## Looking for a target minimum direct gap among crystals that contain niobium

Take 9 crystals that contain niobium. We're looking for a minimum direct gap of 2.181 eV, to within 0.080 eV. We compute one candidate at a time, with PBEsol in FLEUR MaX-R8.1. One thing to know: the crystal structures came from an earlier relaxation with PBE. We don't have to calculate the mean atomic mass. It's already known for every candidate:

| candidate | mean atomic mass (u) |
|---|---|
| NbCu3S4 (P-43m) | 51.47 |
| KNbO3 (cubic perovskite) | 36.00 |
| NbRuSb (half-Heusler) | 105.25 |
| NbTlC2 (P6_3mc) | 80.33 |
| K2TaNbO6 (R3m) | 44.80 |
| Li2NbBiO6 (R-3) | 41.18 |
| Li2TaNbO6 (R-3) | 38.37 |
| NaNbO3 (R3m) | 32.78 |
| LiNbO3 (R-3) | 29.57 |

Earlier results on crystals that contain niobium tell us something. Mean atomic masses and minimum direct gaps mostly move in opposite directions there. A higher mean atomic mass points to a smaller minimum direct gap. That guides the search.

1. The first run is LiNbO3, and it gives 3.922 eV.
2. That's above the target. We go for a higher mean atomic mass: NbTlC2, with 80.33 u. Result: 0.421 eV.
3. Draw a straight line through the last two results. Target at a mean atomic mass of about 54.81 u. So we take NbCu3S4, whose mean atomic mass is 51.47 u. That gives 2.052 eV.
4. Put a straight line through the last two results. It puts the target at a mean atomic mass of about 49.19 u. Of those left, K2TaNbO6 comes closest, at 44.80 u. It gives 2.213 eV.

So this is the crystal we were looking for.